**Finding the pressure that gives Sr2TiSnO6 (P4/mmm) the wanted lattice parameter c**

Question: which pressure brings the lattice parameter c of Sr2TiSnO6 (P4/mmm) to 4.006 Å, within 0.003 Å? We use PBE calculations in ABINIT to find out. The available settings are 0, 2, 4 and 8 GPa. No other values can be used.

First we calculate at 2 GPa. This gives 4.023 Å. With 8 GPa we get 3.977 Å. We chose this setting because the last value was too high and pressure usually shortens the lattice parameters. A straight line through the last two points crosses the target near 4.2 GPa. The closest setting we can run is 4 GPa. It gives 4.007 Å. This is close enough to 4.006 Å. We stop after three runs.